### Finding the share of Mg replaced by Cd that gives Mg3ZnO4 (Pmmm) a chosen lattice parameter b

Our task is to find the share of Mg replaced by Cd that brings the lattice parameter b of Mg3ZnO4 (Pmmm) to 4.522 Å, within 0.020 Å. Each trial is a calculation with r2SCAN, run in VASP. The choice is restricted. Runs are possible at 0, 33.3, 66.7 and 100 %, and not at values in between.

A first calculation at 33.3 % gives 4.387 Å. Too low. Since one run gives no direction, the next run is at 0 %, and it yields 4.213 Å. A straight line through the last two runs reaches the target at about 59 %. The nearest available setting is 66.7 %, which gives 4.529 Å. We are now within the tolerance, and the search is complete.